### Minimum direct gap screening across crystals that contain selenium

Target: minimum direct gap equal to 0.584 eV within 0.070 eV, among 8 crystals that contain selenium. Method LDA, code ABINIT, one candidate per run. Before these calculations, all crystal structures were relaxed with r2SCAN.

The mean atomic mass of each candidate is already known:

| candidate | structure | mean atomic mass (u) |
|---|---|---|
| ZrSeO | P4/nmm | 62.06 |
| Mg3SeS2 | P3m1 | 36.00 |
| Sr2TeSe | R-3m | 95.45 |
| Mg2TeSe | R-3m | 63.80 |
| Ca5Se4S | Immm | 54.83 |
| Pb3Te2Se | P-3m1 | 159.30 |
| Mg3ZnSe4 | P-43m | 56.77 |
| ZrGeSn2Se4S4 | C2 | 70.45 |

Among crystals that contain selenium, a higher mean atomic mass has mostly gone with a smaller minimum direct gap in earlier results, so the search uses that. The calculated minimum direct gap of ZrGeSn2Se4S4, the first candidate, is 1.246 eV. Too high. Moving to a higher mean atomic mass, I ran Sr2TeSe (mean atomic mass 95.45 u) and got 2.268 eV. Sr2TeSe breaks the expected trend, which shows that mean atomic mass does not account for everything. Since the value is too high, a higher mean atomic mass is needed. Pb3Te2Se, with 159.30 u, gives 0.581 eV. This crystal meets the target within the tolerance. Total: three runs.